# Selecting a crystal with a target substitution energy from lead-doped crystals

From 11 lead-doped crystals, a crystal with a substitution energy of 2.43 eV, within 0.30 eV, was sought. Each candidate was calculated individually with PBEsol in VASP.

The table below gives the distance to the site's neighbours for each candidate, as obtained in previous calculations.

| candidate | crystal structure | defect | mean distance to neighbours (Å) |
|---|---|---|---|
| LaInPd2 | P6_3/mmc | Pb-doped, cell of 32 atoms | 2.8264 |
| TiNbCN | P4/mmm | Pb-doped, cell of 32 atoms | 2.2662 |
| Cr2CdSe4 | spinel | Pb-doped, cell of 28 atoms | 2.8519 |
| CaSb2 | Cmcm | Pb-doped, cell of 24 atoms | 3.1846 |
| Ni3Sn2S2 | R-3m | Pb-doped, cell of 28 atoms | 2.8289 |
| AlGaO3 | R3c | Pb-doped, cell of 40 atoms | 2.2429 |
| Ag3AsS3 | R3c | Pb-doped, cell of 28 atoms | 2.6942 |
| La4Sb3 | I-43d | Pb-doped, cell of 28 atoms | 3.3502 |
| YScInN3 | P3m1 | Pb-doped, cell of 24 atoms | 2.4526 |
| GaBN2 | P3m1 | Pb-doped, cell of 48 atoms | 2.1494 |
| Sc3In2N5 | C2/m | Pb-doped, cell of 30 atoms | 2.3914 |

Earlier results for lead-doped crystals showed that those with a larger distance to the site's neighbours mostly had a lower substitution energy. This guided the choice of candidates.

1. The first candidate was Pb-doped La4Sb3, for which the substitution energy came out as 1.21 eV.
2. The result was too low, so a crystal with a smaller distance to the site's neighbours was chosen next: Pb-doped CaSb2, with a distance to the site's neighbours of 3.1846 Å. It gave 0.33 eV.
3. Contrary to the expected trend, Pb-doped CaSb2 gave a value further from the target, which showed that the distance to the site's neighbours was not the sole factor. The search was continued. Since the value fell short of the target, the next candidate had a smaller distance to the site's neighbours. This was Pb-doped Ni3Sn2S2 (2.8289 Å), which gave 0.29 eV.
4. For Pb-doped Ni3Sn2S2, the value moved away from the target in spite of the rule of thumb. Other factors besides the distance to the site's neighbours evidently played a role, and further candidates were calculated. The next candidate, Pb-doped YScInN3, was chosen for its smaller distance to the site's neighbours of 2.4526 Å, because the previous value was too low. It gave 2.32 eV.

With this result, the crystal that was looked for had been found.